Target: a density of 5.312 g/cm³ for ZnBeTeSe (P3m1), within 0.010 g/cm³. The setting varied is biaxial strain in the (0001) plane, and the density is calculated with PBEsol using VASP 6.6.1. Runs are available only at -1.5, -0.75, 0, +0.75 and +1.5 %.

A first calculation at 0 % returns 5.248 g/cm³. The value so far is too low. Since stretching a crystal usually lowers its density, the next run moves to −0.75 %, which gives 5.310 g/cm³. This lies within tolerance of the target of 5.312 g/cm³, and the search ends after two runs.